The pressure is sought at which Al6Cu2Ru (I4/mmm) has a mean nearest-neighbour distance of 2.445 Å, to within 0.001 Å. The mean nearest-neighbour distance is calculated with LDA using VASP. Calculations are available only at the following settings: 0, 1.5, 3 and 4.5 GPa.

Run 1 is made at 0 GPa and gives 2.472 Å. It is known that pressure usually brings the atoms closer together. As the value was too high, the search moved to 1.5 GPa, and the result was 2.463 Å.

A linear estimate based on the last two runs points to about 4.5 GPa, and the nearest available setting, 4.5 GPa, yields 2.446 Å. This is within the tolerance, and the search was stopped after three runs.